The question here is what pressure brings the density of Ti2SnPbO6 (P4/mmm) to 7.16 g/cm³, within 0.01 g/cm³. Runs with r2SCAN in the unnamed code are used to find it. The data set contains runs for 0, 1.5, 3, 4.5 and 6 GPa, and for no other settings.

Starting at 4.5 GPa, the calculation gives 7.27 g/cm³. At this point the value is too high. The search continues on the side given by the fact that pressure raises the density, which leads to 3 GPa and a result of 7.21 g/cm³. From a straight line through the last two points, the target lies at about 1.7 GPa. The run at 1.5 GPa, which is closest to that, gives 7.16 g/cm³. With 7.16 g/cm³ at 1.5 GPa, the target of 7.16 g/cm³ is reached after three runs.